The question is which thickness of a film with (11-20) faces gives AlGaO3 (R3m) a mean nearest-neighbour distance of 1.8379 Å, allowing a deviation of 0.0010 Å. I answer it with VASP 6.6.1, at the PBEsol level. For this question I am restricted to runs at 6.2, 7.7, 9.2 and 10.8 Å.

Beginning with 9.2 Å, I get 1.8440 Å.

Too high. To find the direction I need a second point, and at 6.2 Å I obtain 1.8285 Å.

Since 6.2 Å and 9.2 Å bracket the target, I try 7.7 Å, which lies between them, and get 1.8374 Å.

This is within the tolerance, so I stop here.